**Search over the strain along [0001] under uniaxial stress for a specified volume per atom in SiC (R3m)**

For SiC (R3m), we look for the strain along [0001] under uniaxial stress giving a volume per atom of 10.851 Å³, accepting results within 0.020 Å³. The calculations use non-SCC DFTB in DFTB+. Only the settings 0, +1.5, +3 and +4.5 % are available for runs in this workflow.

The search begins with a run at 0 %. The result is 10.541 Å³.

Because stretching a crystal usually gives it more volume and the current value is too low, the workflow selects +1.5 % as the next setting. It returns 10.676 Å³.

The last two runs, joined by a straight line, point to about +3.4 %. Running at the nearest available setting, +3 %, gives 10.843 Å³.

This lies within the tolerance, so the search ends.

The table below lists every run described above, in the order in which it was carried out.

```
strain (%)  volume per atom (Å³)
0                         10.541
1.5                       10.676
3                         10.843
```